The aim is to find, among 10 crystals that contain phosphorus, one with a maximum zone-centre phonon frequency without LO shift of 664 cm⁻¹, within 20 cm⁻¹. Candidates are calculated one after the other with PET-OMAD-S in UPET 0.3.1.

Known values of the mean nearest-neighbour distance, from previous calculations, for all candidates:

```
candidate,mean nearest-neighbour distance (Å)
Cu3Hg3P4 (P-43m),2.498
LiMgP (Pnma),2.558
Ba2PI (R-3m),3.289
TaNb3P4 (Pmm2),2.516
AlGa3As3P (Pm),2.407
MoP2 (C2/m),2.380
CdP4 (P2_1/c),2.275
Al6As2PN3 (Cm),2.037
In3BP4 (R3m),2.328
Ga6Sb3AsP2 (Pmm2),2.491
```

Earlier results for crystals that contain phosphorus show that those with a larger mean nearest-neighbour distance mostly have a lower maximum zone-centre phonon frequency without LO shift. This guides the choice of candidates.

Run 1: Ga6Sb3AsP2, with a maximum zone-centre phonon frequency without LO shift of 325 cm⁻¹.

The value is too low. The candidate Al6As2PN3 has a smaller mean nearest-neighbour distance, 2.037 Å, and its result is 660 cm⁻¹.

The search ends with this crystal.